At which pressure does the lattice parameter c of Ga5InAs3P3 (P3m1) come to 19.25 Å? We accept results within 0.02 Å. The calculations use r2SCAN in GPAW. The runs are limited to 0, 1.5, 3 and 4.5 GPa.

The first result, at 0 GPa, is 19.58 Å.

It is known that pressure usually shortens the lattice parameters. The current value is too high, so the next setting was 3 GPa. This run gave 19.36 Å.

A linear estimate from the last two runs gives about 4.5 GPa. The closest setting we have is 4.5 GPa. The run there gives 19.26 Å.

This result is within the tolerance. The search took three runs in total.